For SnO2 (rutile), we vary the strain along [100] under uniaxial stress until the transverse strain matches -0.4 % within 0.1 %. All runs use MACE-MPA-0 in MACE 0.3.16. The available settings are limited to -2, -1, +1 and +2 %.

At -2 %, the first calculation yields 0.7 %. The current value is too high. Since a crystal that is stretched in one direction usually shrinks across it, the next run uses -1 % and gives 0.4 %. From a straight line through the two most recent runs, the target lies at roughly +1.7 %. At +2 %, the closest available setting, we find -0.7 %. A linear estimate from the last two runs places the target near +1.2 %. We run the closest available setting, +1 %, and obtain -0.4 %. This lies within the tolerance of the target, and the search ends here.

We summarize all of these runs in the table below, listed in the order in which they ran.

| strain (%) | transverse strain (%) |
|---|---|
| -2 | 0.7 |
| -1 | 0.4 |
| 2 | -0.7 |
| 1 | -0.4 |